At which pressure does the band gap of AlN (wurtzite) reach 4.246 eV, within 0.030 eV? Calculations with PBEsol in GPAW answer this. Only the values 0, 5, 10 and 20 GPa can be sampled in the calculations.

The search begins at 0 GPa, which gives 4.063 eV.

Run one used the outermost setting, and the value came out too low. The remaining settings are all on one side. The search moved to 5 GPa. This run gave 4.260 eV. This meets the target of 4.246 eV within the tolerance. The search ends.